We have 9 point defects in crystals that contain selenium. We want one with a change in volume per atom of −1.072 %, give or take 0.100 %. Each candidate is calculated in turn with PBE+D3(BJ) in VASP.

Earlier calculations give the distance to the site's neighbours of each candidate. The table lists these values.

```
candidate	crystal structure	defect	mean distance to neighbours (Å)
WSeS	P-6m2	As-doped, cell of 24 atoms	2.543
W3MoTe4Se4	Pmm2	As-doped, cell of 24 atoms	2.539
GaInSeS	R3m	Mg-doped, cell of 28 atoms	2.552
MoSeS	P-3m1	N-doped, cell of 24 atoms	1.996
Ta2W2TeSe7	Cm	I-doped, cell of 24 atoms	2.775
InSe	P-6m2	Pb-doped, cell of 32 atoms	2.865
HfTiSe4	P-3m1	Br-doped, cell of 24 atoms	2.685
NbW3Se8	Pmm2	Bi-doped, cell of 24 atoms	2.772
WMoSe2S2	P-6m2	Br-doped, cell of 24 atoms	2.648
```

Earlier results for point defects in crystals that contain selenium show a trend. Those with a larger distance to the site's neighbours mostly have a larger change in volume per atom. We use this to guide the choice.

Starting with Bi-doped NbW3Se8, we obtain 4.886 %. We are above the target. We pick a crystal with a smaller distance to the site's neighbours. That is N-doped MoSeS, with 1.996 Å, and it gives −1.127 %. This is the crystal we wanted. No further candidates are needed.